Using UPET with PET-OMat-S, the transverse speed of sound is calculated for one of 9 crystals of three elements after another, until one comes within 0.10 km/s of 1.66 km/s. For every candidate, the mean atomic mass is known in advance. Here it is:

| candidate | structure | mean atomic mass (u) |
|---|---|---|
| NdSn2Pb | P4/mmm | 147 |
| Cd4TeS3 | P-43m | 84 |
| CoNiB2 | Amm2 | 35 |
| BaNbO3 | cubic perovskite | 56 |
| PdPtSi | P-43m | 110 |
| Ti4CN2 | I4/mmm | 33 |
| Na7LiSe4 | P-43m | 40 |
| GaSnTe2 | P4/mmm | 111 |
| K6InAs3 | P2_1/m | 57 |

For crystals of three elements, earlier results point to a simple pattern: the mean atomic mass and the transverse speed of sound tend to move in opposite directions. A higher mean atomic mass mostly means a lower transverse speed of sound, and the choice follows from that.

1. A first calculation for Ti4CN2 yields a transverse speed of sound of 5.16 km/s.
2. That is above the target. Next comes NdSn2Pb, with a higher mean atomic mass of 147 u, and it gives 1.24 km/s.
3. Since the result is below the target, a crystal with a lower mean atomic mass comes next. PdPtSi, at 110 u, gives 1.63 km/s.

This crystal is within the tolerance, and the search is complete.